Fermi velocity of TiTaRe2 (P2/m) as a function of biaxial strain in the (001) plane

Problem: find the biaxial strain in the (001) plane at which the Fermi velocity of TiTaRe2 (P2/m) reaches 5.627 ×10⁵ m/s within 0.020 ×10⁵ m/s. The Fermi velocity is calculated with r2SCAN in Quantum ESPRESSO. Structures: relaxed with PBE prior to these calculations. Runs can be performed at -1.5, -1, -0.5 and 0 %, and at no other setting.

The search begins at −0.5 %, where the value obtained is 5.380 ×10⁵ m/s. The value is below the target. To find which way the setting must move, a second run is made at −1.5 %, which gives 5.624 ×10⁵ m/s. The deviation from 5.627 ×10⁵ m/s is within the tolerance. The search is complete after two runs.